Finding a crystal with a set electron affinity among single layers

Which of 12 single layers had an electron affinity of 4.506 eV, within 0.100 eV? We calculated one candidate after another with PBEsol+D3 in GPAW. Earlier calculations had given the mean nearest-neighbour distance for every candidate, as listed below.

```
candidate  mean nearest-neighbour distance (Å)
SnS2                                    2.5635
InTe                                    2.7778
ZnO                                     1.9875
CdI2                                    2.9612
GaN                                     1.8729
BN                                      1.4455
CdCl2                                   2.6163
SnO                                     2.2181
SnSe2                                   2.7017
InS                                     2.5084
GaInSeS                                 2.4892
GaTe                                    2.5364
```

We relied on a trend seen earlier for single layers, where those with a larger mean nearest-neighbour distance mostly also had a larger electron affinity.

1. The electron affinity of SnSe2, the first candidate, was 5.205 eV.
2. To bring the value down, we picked GaInSeS, with a smaller mean nearest-neighbour distance of 2.4892 Å, and obtained 4.388 eV.
3. The linear estimate pointed to a mean nearest-neighbour distance of about 2.5199 Å. Among the remaining candidates, InS was nearest with 2.5084 Å, and it gave 4.484 eV.

That matched the target of 4.506 eV, so the search stopped after three runs.